For Zn2TeSe (P3m1), we look for the pressure that gives a density of 5.93 g/cm³ within 0.03 g/cm³. The density is calculated with PBEsol, using VASP 6.6.1. For this question, the set of allowed settings is fixed: 0, 2, 4, 6 and 8 GPa.

Run 1 is at 0 GPa and gives 5.57 g/cm³.

The next run uses 2 GPa and gives 5.75 g/cm³. This choice follows from two facts: the value so far is too low, and pressure raises the density.

A linear estimate from the last two runs puts the target near 4.0 GPa. We use the closest available setting, 4 GPa. It gives 5.92 g/cm³.

No further runs are needed, because this value is within the tolerance. In total, the search took three runs.